### Share of Co replaced by Pt and the volume per atom of CoNiPd2 (R3m): locating a target value

Find the share of Co replaced by Pt for which the volume per atom of CoNiPd2 (R3m) equals 13.4 Å³, within 0.1 Å³. The calculations use MACE-MPA-0 and run in MACE. The runs can be done at 0, 25, 50, 75 and 100 %. No other settings are possible.

The first setting is 25 %. The value there is 13.7 Å³.

The value exceeds the target. A second point is needed to see the trend. At 50 % we get 14.0 Å³.

By a linear estimate, the target is reached at about 0 %. We take 0 %, the nearest setting. The run gives 13.4 Å³.

The result lies within the tolerance. We are done after three runs.